Searching among crystals that contain titanium for a target formation energy

In this section I try to find which of 9 crystals that contain titanium has a formation energy of −1.8222 eV/atom to within 0.0900 eV/atom, calculating the formation energy of one candidate after another with PBE in CP2K.

The following table summarises the mean nearest-neighbour distance of each candidate as known from earlier calculations.

```
candidate,structure,mean nearest-neighbour distance (Å)
HfTiC2,P4/mmm,2.24
Ti4WC5,R-3m,2.16
Hf2TiPb3O9,Cm,2.09
ZrTi2WSi4,Pm,2.51
Ca2ZrTiO6,I4/m,2.08
SrTi2PbO6,I4mm,2.04
Ti2SiGeN4O2,P1,1.76
ZrTiGe2,P2/m,2.68
SrTiSnPbO6,P4/mmm,2.17
```

Since earlier results for crystals that contain titanium show that a larger mean nearest-neighbour distance generally comes with a higher formation energy, this was used as a guide in the search. I started with SrTi2PbO6, and its formation energy comes out as −2.7331 eV/atom. The result is too low, which points to a larger mean nearest-neighbour distance. The next candidate is therefore SrTiSnPbO6, with a mean nearest-neighbour distance of 2.17 Å, and it gives −2.1620 eV/atom. According to a straight line through the last two results, a mean nearest-neighbour distance of about 2.25 Å should meet the target. The closest of the remaining crystals is HfTiC2, with 2.24 Å, which gives −0.9406 eV/atom. Over three runs, no crystal with the desired properties turned up. According to the guiding rule and the values computed along the way, the mean nearest-neighbour distance of the wanted crystal ought to lie between 2.17 Å and 2.24 Å, but none of the remaining candidates does. The nearest value we reached was SrTiSnPbO6's, at −2.1620 eV/atom.